## Finding the biaxial strain in the (001) plane that gives Si3Ge2SnC2 (Cm) the wanted mean nearest-neighbour distance

The task is to determine the biaxial strain in the (001) plane that brings the mean nearest-neighbour distance of Si3Ge2SnC2 (Cm) to 2.0631 Å ± 0.0007 Å, by calculations with r2SCAN in VASP. The accessible settings are limited to -1, -0.5, 0, +0.5 and +1 %.

At 0 %, the starting point, the result is 2.0581 Å. The current result is too low, and stretching a crystal usually moves its atoms apart. This points to +1 % as the next setting. The run there gives 2.0652 Å.

A linear estimate from the last two results puts the target near +0.70 %. The closest setting available, +0.5 %, gives 2.0616 Å. The target of 2.0631 Å falls between the results of the neighbouring settings +0.5 % and +1 %. Both results lie outside the tolerance, so no setting is found. Of the two, +0.5 % comes closest, with 2.0616 Å. Interpolating linearly gives about +0.71 %.

The following table summarises each run in turn, from first to last.

```
strain (%)  mean nearest-neighbour distance (Å)
0                                        2.0581
1                                        2.0652
0.5                                      2.0616
```